# Setting the band gap of MgO (rock salt) through the thickness of a film with (001) faces

Calculations with PBE, carried out in ABINIT, are used to find the thickness of a film with (001) faces at which MgO (rock salt) has a band gap of 3.651 eV, to within 0.010 eV. At settings other than 4.2, 8.5, 12.7 and 17 Å, no runs could be done.

The calculation at 4.2 Å serves as a starting point and gives 3.313 eV.

The first run was made at one end of the available range of settings, and its value was too low. Only settings on one side therefore remain, and the next run, at 12.7 Å, gives 3.621 eV.

The direction was correct, the step too small. Continuing to 17 Å gives 3.652 eV.

This result is close enough to the target of 3.651 eV, so the search stops here, after three runs in total.